Which value of the share of Nb replaced by Ta gives ScNb3Re2 (Imm2) the wanted lattice parameter c

The aim was a lattice parameter c of 7.5001 Å for ScNb3Re2 (Imm2), within 0.0010 Å, by varying the share of Nb replaced by Ta. Calculations used PBE in the unnamed plane-wave code. Only 0, 33.3, 66.7 and 100 % are available as settings for the runs.

Starting at 66.7 %, we obtain 7.5076 Å.
Too high. The next run, at 0 %, shows which way to go: it gives 7.5255 Å.
From a straight line through the last two results, the target lies at about 95 %. At 100 %, the closest setting, the value is 7.5006 Å.
This meets the target within the tolerance. The search required three runs.